ZrPtSe2S2 (single layer): biaxial strain in its plane required for a target film height

For ZrPtSe2S2 (single layer), the aim is a film height of 3.22 Å, within 0.01 Å, by adjusting the biaxial strain in its plane. Each run is calculated with PBE in Quantum ESPRESSO. Runs could be performed at 0, +0.8, +1.6 and +3.2 % and at no other settings.

A first calculation at +3.2 % gives 3.11 Å. The value from the first run, made at an extreme setting, lies below the target. With the search thus confined to one side, +1.6 % follows and gives 3.19 Å. Drawn through the last two runs, a straight line meets the target at about +1.00 %. The next run is at +0.8 %, the nearest setting, and gives 3.22 Å. With this value inside the tolerance, no further runs are needed.